The aim of this search is to find which of 13 crystals that contain oxygen has a band gap of 6.87 eV, within 0.30 eV. The band gap is calculated with r2SCAN in Quantum ESPRESSO 7.5 for one candidate at a time. All structures entering these calculations had previously been relaxed with PBEsol. For all candidates the mean atomic mass is available in advance, as shown below.

```
candidate  structure  mean atomic mass (u)
Sr2ZrTiO6       Pmm2                    41
LiO         P6_3/mmc                    11
YOF             R-3m                    41
KBrO3            R3m                    33
LaCuPO        P4/nmm                    62
K2Cd2O3       P2_1/c                    50
CO2           P6_422                    15
ZrTiSi2O8         P1                    27
BaRuO3      P6_3/mmc                    57
ZnCdO2          P3m1                    52
SiO2           I-42d                    20
KLiNb2O6         R32                    33
Ca3Mn2O7        Cmcm                    29
```

The choice was guided by a trend seen in earlier results for crystals that contain oxygen, namely that a higher mean atomic mass mostly comes with a smaller band gap. For K2Cd2O3, the first candidate, the band gap is 0.95 eV. This is too low, so a crystal with a lower mean atomic mass is tried next: CO2, whose mean atomic mass is 15 u. It gives 6.87 eV. This crystal is therefore the one that was sought, found after two runs.